### Finding a crystal with a chosen band gap among crystals that contain copper

There are 12 crystals that contain copper to choose from. The target is a band gap of 3.35 eV, with a tolerance of 0.10 eV. The candidates are calculated one after another with HSE03 in the unnamed plane-wave code. The next table shows one value per candidate. It is the mean nearest-neighbour distance, taken from earlier calculations.

```
candidate         mean nearest-neighbour distance (Å)
CdCu2SnSe3S (Cm)                                 2.42
AlCuO2 (R-3m)                                    1.87
In2CuAu2Sb (R3m)                                 2.73
Cu2AgC3S3N3 (Cm)                                 1.50
ZnCu2SnSe3S (Cm)                                 2.38
CaCu2SnSe3S (Cm)                                 2.46
InCuSn (R-3m)                                    2.75
InCu2N (R-3m)                                    2.27
CuAg2C3S3N3 (Cm)                                 1.52
CuAgSn (R-3m)                                    2.63
CuCSN (R3m)                                      1.48
CuAuSn (R-3m)                                    2.62
```

Earlier results for crystals that contain copper show a trend. Those with a larger mean nearest-neighbour distance mostly have a smaller band gap. We use this to guide the choice. The first candidate is InCuSn. Its band gap comes out as 0.00 eV. This result is too low. So the next candidate should have a smaller mean nearest-neighbour distance. I chose CuAg2C3S3N3, with a mean nearest-neighbour distance of 1.52 Å. It gives 3.04 eV. The last result is below the target. So I looked for a smaller mean nearest-neighbour distance. CuCSN has a mean nearest-neighbour distance of 1.48 Å and gives 3.31 eV. This crystal meets the target. No further candidates need to be checked.